The aim is to find the share of Nb replaced by V at which Nb6CoRh (Pm-3) has a lattice parameter a of 5.041 Å, within 0.020 Å. The runs were made with r2SCAN in the unnamed code. Only the settings 0, 16.7, 50, 83.3 and 100 % are available for runs.

The first run, at 100 %, gives 4.686 Å. A result below the target from the first run, made at an extreme setting, leaves only one side of the range to explore. The search therefore moves to 83.3 %, where the value is 4.765 Å. A linear estimate from the last two results places the target near 25 %, so the next run is at 16.7 %, the closest setting. It gives 5.043 Å. The result lies within the tolerance, and the search stops here.

For reference, all of these runs are collected in the following table in the order they were carried out.

| share replaced (%) | a (Å) |
|---|---|
| 100 | 4.686 |
| 83.3 | 4.765 |
| 16.7 | 5.043 |